Which of 12 crystals of space group C2/c has a maximum zone-centre phonon frequency without LO shift of 144 cm⁻¹, within 30 cm⁻¹? We calculate the maximum zone-centre phonon frequency without LO shift one candidate at a time with r2SCAN in the unnamed code. The table lists the mean nearest-neighbour distance for every candidate, taken from previous calculations.

```
candidate  mean nearest-neighbour distance (Å)
V2S5                                      2.14
Ca2In2O5                                  2.15
Sn3TeSe2                                  2.99
KAgSiO3                                   1.89
Ta2O5                                     1.89
Sr3Si2As4                                 2.61
Sc2InN3                                   2.24
Pb3TeSe2                                  3.09
ThTi2O6                                   1.96
AgBiO2                                    2.21
Sr3Si2Sb4                                 2.79
CaMgSi2O6                                 1.73
```

Earlier results for crystals of space group C2/c show that a larger mean nearest-neighbour distance mostly goes with a lower maximum zone-centre phonon frequency without LO shift, which guides the choice of candidates.

For V2S5, the first candidate, the maximum zone-centre phonon frequency without LO shift comes out as 462 cm⁻¹.

This is too high, so a crystal with a larger mean nearest-neighbour distance follows: Sr3Si2As4, with 2.61 Å. It gives 471 cm⁻¹.

Against expectation, the value for Sr3Si2As4 moved away from the target, showing that mean nearest-neighbour distance is not all that counts. To lower the result, the search moves to a larger mean nearest-neighbour distance with Sn3TeSe2 (2.99 Å), which gives 131 cm⁻¹.

After three runs, this crystal is identified as the one sought.